Calculations with LDA in ABINIT are run on 13 crystals that contain oxygen, one after the other, until one has a band gap of 5.621 eV within 0.100 eV. The geometries used here come from a prior r2SCAN relaxation.

The mean atomic mass of each candidate is already known. It is listed below.

\begin{tabular}{lrr}
\hline
candidate & structure & mean atomic mass (u) \\
\hline
ScTaO4 & Cmmm & 48 \\
Mg4SiSnO8 & F-43m & 27 \\
SnSiO4 & P321 & 35 \\
Ge2SnO6 & C2/c & 40 \\
SiO2 & Cc & 20 \\
K2TeOF4 & Cmcm & 37 \\
AlPO4 & I-4 & 20 \\
SiO2 & P3\_221 & 20 \\
ZnCuO2 & P4/mmm & 40 \\
Y3ScO6 & P3m1 & 41 \\
InAgW2O8 & P2/c & 60 \\
HfTiO4 & I4\_1md & 48 \\
Hf3SnPb2O9 & P4/mmm & 81 \\
\hline
\end{tabular}

Among crystals that contain oxygen, earlier results link a higher mean atomic mass to a smaller band gap in most cases. We use this to choose.

The first candidate is Ge2SnO6. Its band gap comes out at 2.217 eV. The result falls short of the target. We move to SiO2 (Cc), with a lower mean atomic mass of 20 u, and get 5.552 eV. This meets the target of 5.621 eV. The search ends here.